Goal: among 12 crystals of space group R-3m, find one whose Debye temperature is 521 K within 30 K. Calculations use PET-OMAD-S in UPET 0.3.1, one crystal at a time. The table lists the volume per atom of each candidate from earlier calculations.

\begin{tabular}{lr}
\hline
candidate & volume per atom (Å³) \\
\hline
SrNiF6 & 12.07 \\
NbV2B6 & 8.21 \\
NaBiSe2 & 26.40 \\
AlAuTe2 & 23.52 \\
YTlSe2 & 27.78 \\
CoPdO2 & 10.06 \\
Mg2HfB6 & 9.59 \\
Ga13Ge2 & 23.31 \\
CsBiTe2 & 39.84 \\
Ba2CuBrO2 & 25.51 \\
Hf5C2N3 & 11.73 \\
HfTiB2 & 12.53 \\
\hline
\end{tabular}

We use a trend from earlier results for crystals of space group R-3m: where the volume per atom is larger, the Debye temperature is mostly lower.

The search begins with Mg2HfB6. The result is 813 K. Too high. Next is AlAuTe2, whose volume per atom is larger, at 23.52 Å³. The result is 199 K. A straight line through the last two results puts the target at a volume per atom of about 16.21 Å³. Of the remaining crystals, HfTiB2 comes nearest (12.53 Å³). It gives 440 K. Too low. Next is CoPdO2, whose volume per atom is smaller, at 10.06 Å³. The result is 503 K. This crystal fits, and the search is done after four runs.